# Which of the films that contain antimony has the electron affinity I want?

Among 13 films that contain antimony, I looked for an electron affinity of 3.95 eV to within 0.02 eV, calculating one candidate at a time with PBEsol in GPAW with local orbitals.

The table below lists the band gap for every candidate, taken from earlier calculations.

| candidate | crystal structure | film | band gap (eV) |
|---|---|---|---|
| Sn2SbBr(11-20) | P-6m2 | 4.3 Å | 0.300 |
| GaInSbAs(11-20) | P3m1 | 8.6 Å | 1.030 |
| AlGaBSb3(11-20) | P3m1 | 8.3 Å | 0.496 |
| BiSbTe4(010) | C2/m | 4.6 Å | 0.399 |
| Ga3SbAs2(010) | Imm2 | 18.6 Å | 0.556 |
| Ga3InSbAs3(010) | Cm | 4.2 Å | 1.500 |
| In2BSb3(100) | Imm2 | 4.2 Å | 0.917 |
| LiSbTe2(100) | P-42_1m | 7.3 Å | 0.904 |
| Ga2SbAs(11-20) | R3m | 8.3 Å | 0.804 |
| AlGa2SbAs2(010) | Imm2 | 4.1 Å | 1.130 |
| In3Sb2As(010) | Imm2 | 13.5 Å | 0.375 |
| AlBSbAs(11-20) | R3m | 3.8 Å | 1.302 |
| AlGa3Sb4(11-20) | P3m1 | 8.6 Å | 0.970 |

Earlier results offer a useful hint for films that contain antimony. Those with a larger band gap mostly have a smaller electron affinity, so I chose with that in mind.

I began with Sn2SbBr(11-20) and got 4.04 eV. That is too high, so next comes a crystal with a larger band gap: AlGaBSb3(11-20), with 0.496 eV. It gives 4.10 eV. The result for AlGaBSb3(11-20) moved away from the target, against the rule of thumb, so the band gap is not all that counts. I carried on with the search. Since the value is too high, I chose Ga2SbAs(11-20), with a band gap of 0.804 eV, which is larger. The result is 3.85 eV. A straight line through the last two results puts the target at a band gap of about 0.681 eV. Of the remaining candidates, Ga3SbAs2(010) comes nearest (0.556 eV), and it gives 3.94 eV. With this, the search is over: this crystal is the one I was after.